Search of niobium-doped crystals for a wanted change in volume per atom

Among 13 niobium-doped crystals, which one reaches a change in volume per atom of 0.47 %, within 0.06 %? Candidates are calculated one by one with LDA in the unnamed code.

Here is the distance to the site's neighbours for each candidate, taken from earlier calculations:

<table>
<tr><th>candidate</th><th>crystal structure</th><th>defect</th><th>mean distance to neighbours (Å)</th></tr>
<tr><td>Zr3HfTiN5</td><td>R3m</td><td>Nb-doped, cell of 40 atoms</td><td>2.223</td></tr>
<tr><td>Ta2W2CN3</td><td>Cmm2</td><td>Nb-doped, cell of 32 atoms</td><td>2.202</td></tr>
<tr><td>TaRe</td><td>Cmmm</td><td>Nb-doped, cell of 32 atoms</td><td>2.724</td></tr>
<tr><td>TaAu3Te2S2</td><td>Cmm2</td><td>Nb-doped, −0.8% biaxial strain in the (010) plane, cell of 32 atoms</td><td>2.327</td></tr>
<tr><td>ZrTiO4</td><td>I-4m2</td><td>Nb-doped, −1% biaxial strain in the (001) plane, cell of 30 atoms</td><td>1.977</td></tr>
<tr><td>Ti5Al2C3</td><td>R-3m</td><td>Nb-doped, cell of 40 atoms</td><td>2.189</td></tr>
<tr><td>TiTa3C3</td><td>R3m</td><td>Nb-doped, cell of 28 atoms</td><td>2.224</td></tr>
<tr><td>MoN</td><td>P6_3/mmc</td><td>Nb-doped, cell of 32 atoms</td><td>2.137</td></tr>
<tr><td>MnMoO4</td><td>P2/c</td><td>Nb-doped, cell of 24 atoms</td><td>1.981</td></tr>
<tr><td>HfB2</td><td>P6/mmm</td><td>Nb-doped, cell of 24 atoms</td><td>2.461</td></tr>
<tr><td>TiAlCu2</td><td>Heusler</td><td>Nb-doped, cell of 32 atoms</td><td>2.607</td></tr>
<tr><td>SiGe2Sn</td><td>P3m1</td><td>Nb-doped, +2% biaxial strain in the (0001) plane, cell of 36 atoms</td><td>2.497</td></tr>
<tr><td>YTaC2</td><td>R-3m</td><td>Nb-doped, cell of 28 atoms</td><td>2.234</td></tr>
</table>

Going by earlier results for niobium-doped crystals, those with a larger distance to the site's neighbours mostly have a smaller change in volume per atom. This guides which one to try.

1. Starting with Nb-doped Ta2W2CN3, the result is 0.38 %.
2. Too low. Moving to a smaller distance to the site's neighbours, the next candidate is Nb-doped Ti5Al2C3 at 2.189 Å, giving 0.50 %.

Close enough: this is the crystal that was wanted.